Searching crystals that contain boron for a chosen elastic constant C11

The question is which of 10 crystals that contain boron has an elastic constant C11 of 397.97 GPa, within 20.00 GPa. We calculate the elastic constant C11 one candidate at a time, with rev-vdW-DF2 in CP2K 2026.2. The table below gives the volume per atom of the candidates, as found in earlier calculations.

| candidate | structure | volume per atom (Å³) |
|---|---|---|
| BN | zinc blende | 5.95 |
| MoB2 | P6/mmm | 8.83 |
| ScB2 | P6/mmm | 9.94 |
| In2BP3 | I-4m2 | 20.79 |
| BAs | zinc blende | 13.91 |
| BSb | zinc blende | 18.47 |
| BP | wurtzite | 11.76 |
| TaB2 | P6/mmm | 9.11 |
| BP | zinc blende | 11.65 |
| TiB2 | P6/mmm | 8.50 |

For crystals that contain boron, earlier results suggest that where the volume per atom is larger, the elastic constant C11 is mostly lower. That points us toward the next candidate. Our first choice is BSb. The result is 181.02 GPa. Too low. The next candidate, BAs, has a smaller volume per atom of 13.91 Å³ and gives 263.21 GPa. The straight line through the two most recent results meets the target at a volume per atom near 6.43 Å³. So BN is next, at 5.95 Å³, and it gives 774.92 GPa. Treating the last two results as lying on a straight line, we expect the target near a volume per atom of 11.81 Å³. We take BP (wurtzite), whose volume per atom of 11.76 Å³ is closest, and get 403.29 GPa. This crystal satisfies the requirement, and we can stop after four runs.